Setting the mean nearest-neighbour distance of Bi2Sb3AsTe5Se4 (single layer) by varying the strain along a shortest lattice vector under uniaxial stress

The aim is the strain along a shortest lattice vector under uniaxial stress at which Bi2Sb3AsTe5Se4 (single layer) has a mean nearest-neighbour distance of 2.8735 Å, to within 0.0004 Å. Calculations use LDA in the unnamed code. Only the settings -2.4, -1.2, 0, +1.2 and +2.4 % are available for calculation, and no values in between can be run.

First, 0 %: the run gives 2.8698 Å.

It is known that stretching a crystal usually moves its atoms apart. Because the current value is too low, the next run used +2.4 % and obtained 2.8733 Å.

Since the result is within the tolerance, the search ends.